# Matching a required elastic constant C11 within crystals of space group I4/mmm

The search covers 10 crystals of space group I4/mmm and seeks an elastic constant C11 of 102.63 GPa, within 20.00 GPa. The elastic constant C11 of each candidate is calculated separately with PBEsol in VASP.

For each candidate, the volume per atom is known from earlier calculations and is given below.

```
candidate,volume per atom (Å³)
Bi2SeO2,18.23
CsAuO,26.12
W2MoSi6,13.35
BaFe2P2,17.34
Mg3H2Cl4,21.41
LaNi2P2,14.91
V2Ga,13.47
ZnPb2TeSe2,26.50
Ba4As2O,32.49
Zr2Hf3N5,11.51
```

Within crystals of space group I4/mmm, earlier results link a larger volume per atom to a smaller value of elastic constant C11 in most cases. The candidates are chosen accordingly.

1. The calculation for W2MoSi6, taken first, yields 432.49 GPa.
2. This result is too high, so the next candidate has a larger volume per atom: ZnPb2TeSe2, with 26.50 Å³. It gives 84.11 GPa.

This is the crystal that was looked for, and the search ends.